Formation energy of crystals that contain cadmium: screening for a target value

A crystal with a formation energy of −0.457 eV/atom (tolerance 0.070 eV/atom) is sought among 11 crystals that contain cadmium. Each candidate is calculated in turn, using PBEsol in SIESTA 5.4.2.

Earlier calculations give the volume per atom of all candidates. They are collected in the following table.

| candidate | structure | volume per atom (Å³) |
|---|---|---|
| MgZn2CdO4 | Pm | 12.86 |
| Cd2Hg2SO3 | P4/mmm | 15.31 |
| CdAu2SiTe4 | I-42m | 30.44 |
| InCd2CuS4 | I-42m | 22.91 |
| Mg3Cd2Se2S3 | R3m | 25.36 |
| CdF2 | fluorite | 13.09 |
| MnZnCd2S4 | Cm | 22.48 |
| Zn2CdHg2S5 | Imm2 | 22.86 |
| ScAlCdCu | F-43m | 16.81 |
| CdCu2GeTe4 | I-4 | 28.29 |
| BaCd2P2 | P-3m1 | 24.83 |

Previous results show that, for crystals that contain cadmium, the volumes per atom and formation energies mostly rise together: a larger volume per atom goes with a higher formation energy. The choice was made accordingly.

First run, CdAu2SiTe4: formation energy 0.097 eV/atom. This is too high, so a crystal with a smaller volume per atom is taken next: Mg3Cd2Se2S3, with 25.36 Å³. It gives −1.046 eV/atom. The target corresponds, by a straight line through the two latest results, to a volume per atom of about 27.98 Å³. CdCu2GeTe4 is closest at 28.29 Å³. It gives 0.002 eV/atom. Closest result so far: 0.002 eV/atom, for CdCu2GeTe4. By the guiding rule and the computed values, the wanted volume per atom should fall between 25.36 Å³ and 28.29 Å³. No untried candidate is found there, so the search toward −0.457 eV/atom is closed after three runs.